# Finding a chosen Drude plasma energy in one of the crystals that contain scandium

Which of 12 crystals that contain scandium has a Drude plasma energy of 5.622 eV, within 0.100 eV? The Drude plasma energy is calculated for one candidate at a time, with PBEsol in VASP 6.6.1.

Earlier calculations give the volume per atom for every candidate. These values are listed here.

| candidate | volume per atom (Å³) |
|---|---|
| Sc3InN (Pm-3m) | 17.3 |
| ScBr2 (fluorite) | 24.7 |
| ScAl (CsCl type) | 18.7 |
| MgSc3 (Imm2) | 23.2 |
| ScSe (NiAs type) | 19.9 |
| ScTi2Ru3 (P-3m1) | 14.7 |
| ScHf2N3 (Immm) | 11.2 |
| ScAu2 (I4/mmm) | 17.8 |
| ScAs (rock salt) | 19.9 |
| Sc2ZrN3 (Immm) | 11.4 |
| ScIn3 (Cu3Au type) | 22.1 |
| Sc2AsSe (R-3m) | 19.9 |

Earlier results for crystals that contain scandium show a trend. Those with a larger volume per atom mostly have a lower Drude plasma energy. This guides the choice of the next candidate.

Sc2AsSe is calculated first. It gives 4.767 eV. The value is too low, so the search moves to a smaller volume per atom. ScAu2 has 17.8 Å³, and its result is 4.581 eV. The rule of thumb fails for ScAu2. Other factors besides the volume per atom matter. The search continues. Since the value falls short, I move to a smaller volume per atom and choose ScTi2Ru3 (14.7 Å³). The result is 5.455 eV. That is too low. Next comes a crystal with a smaller volume per atom: Sc2ZrN3, at 11.4 Å³. It gives 5.655 eV. This crystal fits. The search is complete after four runs.